### Reaching a target volume per atom in BaSi2 (CdI2 type) by varying the biaxial strain in the (10-10) plane

Goal: a volume per atom of 25.55 Å³ for BaSi2 (CdI2 type), within 0.01 Å³, by choosing the biaxial strain in the (10-10) plane. Method: SevenNet-0, run in SevenNet 0.13.0. Only the settings -1.5, -0.75, +0.75 and +1.5 % are open to us.

The search starts at -1.5 %, which gives 25.52 Å³.

At this point the value is too low. A known fact helps here: stretching a crystal usually gives it more volume. It points the search toward -0.75 %. The value for -0.75 % is 25.55 Å³.

The target was 25.55 Å³. This result lies within the tolerance, so we stop after two runs.